I look for the biaxial strain in the (100) plane at which the volume per atom of TaNbO4 (P2_1/c) comes to 12.070 Å³, within 0.020 Å³, using r2SCAN in VASP 6.6.1. Only the settings 0, +1.2, +2.4 and +3.6 % can be calculated here.

The first run, at 0 %, gives 11.784 Å³. Because stretching a crystal usually gives it more volume and the current value is too low, the next setting to try is +1.2 %. It gives 11.925 Å³.

A linear estimate gives about +2.4 %. The nearest setting to that is +2.4 %, where the result is 12.074 Å³. This falls within the tolerance, so I ended the search.